Minimum direct gap across crystals of three elements: locating a match

Task: among 11 crystals of three elements, find one with a minimum direct gap of 3.71 eV, within 0.10 eV. The minimum direct gap is calculated one candidate at a time with LAK in VASP. The crystal structures were relaxed beforehand with r2SCAN+rVV10.

Each candidate comes with a known mean atomic mass, as follows:

| candidate | structure | mean atomic mass (u) |
|---|---|---|
| PbHCl2 | P2_1/c | 69.8 |
| InB2N3 | Fmm2 | 29.7 |
| SnICl | Pnma | 93.7 |
| GaB2N3 | Fmm2 | 22.2 |
| PbSb2Te4 | R-3m | 137.3 |
| SiPb5O8 | P-1 | 85.1 |
| ZnPbO2 | P4mm | 76.1 |
| WMoO6 | Pm | 47.0 |
| AlB2N3 | Fmm2 | 15.1 |
| GaBN2 | P-6m2 | 27.1 |
| GeSb2Se4 | R3m | 90.3 |

Earlier results for crystals of three elements show that a higher mean atomic mass mostly goes with a smaller minimum direct gap. This guides the choice.

To begin, WMoO6 was calculated. It gives 2.89 eV. Too low. A crystal with a lower mean atomic mass comes next: GaB2N3, at 22.2 u. It gives 4.29 eV. Linear estimate from the last two results: a mean atomic mass near 32.5 u. Of the remaining candidates, InB2N3, at 29.7 u, comes nearest. Result: 3.65 eV. Done in three runs: this crystal is the one that was looked for.